Which of 15 films with (11-20) faces has an ionisation energy of 5.78 eV, within 0.07 eV? The ionisation energy is calculated for one candidate at a time with r2SCAN+D3(BJ) in VASP 6.6.1. Before these calculations, all crystal structures had been relaxed with PBE.

Earlier calculations provide the band gap of every candidate. The table shows them.

| candidate | crystal structure | film | band gap (eV) |
|---|---|---|---|
| MgO(11-20) | P6_3/mmc | 8.8 Å | 3.596 |
| CdS(11-20) | NiAs type | 11.5 Å | 1.828 |
| AlInSbP(11-20) | P3m1 | 8.5 Å | 1.135 |
| AlGaInAs3(11-20) | P3m1 | 8.3 Å | 1.481 |
| AlGa4Sb5(11-20) | R3m | 8.8 Å | 0.829 |
| Al3As2P(11-20) | P3m1 | 8.0 Å | 1.546 |
| AlBSbAs(11-20) | R3m | 3.9 Å | 1.541 |
| Al2TeC(11-20) | R3m | 11.0 Å | 0.878 |
| Al2CS(11-20) | R3m | 10.4 Å | 1.230 |
| Li3As(11-20) | P6/mmm | 6.8 Å | 0.931 |
| MgCd4Se5(11-20) | R3m | 6.5 Å | 2.035 |
| Li4BrCl3(11-20) | R-3m | 9.3 Å | 5.337 |
| HgCdSe2(11-20) | – | 9 Å, Se at the surface | 1.349 |
| In2AsP(11-20) | R3m | 8.6 Å | 1.302 |
| Al2Ga3P5(11-20) | R3m | 5.8 Å | 0.769 |

Earlier results on films with (11-20) faces give a trend. Where the band gap is larger, the ionisation energy is mostly higher. The choice of candidate follows it.

1. The first calculation, for Al2TeC(11-20), gives 4.73 eV.
2. The result lies below the target. Next is MgCd4Se5(11-20), with a larger band gap of 2.035 eV. It gives 5.99 eV.
3. The linear estimate from the last two results is a band gap of about 1.842 eV. Among the remaining candidates, CdS(11-20) is nearest, with 1.828 eV. The result is 6.44 eV.
4. Against the rule of thumb, CdS(11-20) moved the result further from the target. The band gap alone does not settle it. The search continues. Because the result is too high, we choose Li3As(11-20) next, whose band gap of 0.931 eV is smaller. Its value is 4.07 eV.
5. Joining the last two results with a straight line gives a target band gap of about 1.578 eV. Next is Al3As2P(11-20), the closest left at 1.546 eV. It gives 5.77 eV.

This crystal is the one sought. No further candidates need checking.